# Finding the strain along [0001] under uniaxial stress that gives Ti12In2TlSn (P-6m2) a chosen density

We want to know at which strain along [0001] under uniaxial stress the density of Ti12In2TlSn (P-6m2) comes to 6.447 g/cm³, allowing a deviation of 0.004 g/cm³. Calculations with PET-MAD-S 1.6 in UPET give the answer. Calculations are available at 0, +0.75, +1.5 and +2.25 % and at no other settings.

A first calculation at 0 % yields 6.502 g/cm³. At this point the value is too high. It is known that stretching a crystal usually lowers its density, so the search moves to +0.75 %. The result there is 6.477 g/cm³. Following a straight line through the last two points, the target should lie near +1.65 %. So the next run is at +1.5 %, the closest setting, and gives 6.449 g/cm³. This is within the tolerance, so the search ends after three runs.